# The density of GaCo (CsCl type) as a function of share of Co replaced by Ir, and where it hits the target

Target: a density of 11.08 g/cm³ for GaCo (CsCl type), with a tolerance of 0.30 g/cm³. The setting to vary is the share of Co replaced by Ir, and the calculations use r2SCAN in VASP 6.6.1. Only the settings 0, 25, 50, 75 and 100 % are available, so the search is limited to these values.

The first run, at 0 %, gives 9.29 g/cm³.

The value from the first run, made at the extreme setting, is too low. With only one direction left, we take 25 % next. The result is 10.89 g/cm³. The result matches the target within the tolerance, so we stop here.